We seek the share of Te replaced by Se at which WSnTe4 (Imma) has a volume per atom of 29.4 Å³, within 0.3 Å³. The calculations use optB88-vdW in CP2K. The search is limited to the settings 0, 25, 50, 75 and 100 %.

The first run is at 25 %. It gives 32.7 Å³.

The result exceeds the target. We need a second point to see the trend. At 0 %, the value is 33.7 Å³.

Wrong direction. The next run is at 50 %, on the other side. It returns 30.3 Å³.

The step helped, but not enough. We continue to 75 %. This gives 29.3 Å³.

The result is close enough to 29.4 Å³. No further run is needed.